**A search by maximum zone-centre phonon frequency without LO shift among crystals that contain zirconium**

Which of 14 crystals that contain zirconium has a maximum zone-centre phonon frequency without LO shift of 520.8 cm⁻¹, within 20.0 cm⁻¹? We calculate the maximum zone-centre phonon frequency without LO shift with LDA in SIESTA, one candidate at a time. The table below lists the mean atomic mass of each candidate, which is already known:

```
candidate     structure  mean atomic mass (u)
CaZrN2             R-3m                    40
ZrCoP      half-Heusler                    60
Zr2Au            I4/mmm                   126
MgZr3             Pm-3n                    74
Sr2ZrSnO6          C2/m                    48
Zr2Ag            I4/mmm                    97
Zr2SeS3            P3m1                    60
ZrAl3            I4/mmm                    43
ZrSiC2           P6_3mc                    36
ZrN           rock salt                    53
Zr2Zn            I4/mmm                    83
Zr3C             P6_322                    71
Cs2ZrI5Br          I4mm                   119
ZrSO             P4/nmm                    46
```

Earlier results for crystals that contain zirconium guide the search. In these crystals, the maximum zone-centre phonon frequency without LO shift is mostly lower when the mean atomic mass is higher. A first calculation for Sr2ZrSnO6 yields 790.6 cm⁻¹. The result lies above the target. We therefore turn to Zr2Zn, whose mean atomic mass of 83 u is higher, and obtain 195.1 cm⁻¹. The value falls short, so the search moves to a lower mean atomic mass. ZrN, at 53 u, returns 517.0 cm⁻¹. With this result, the search has found the crystal it needs.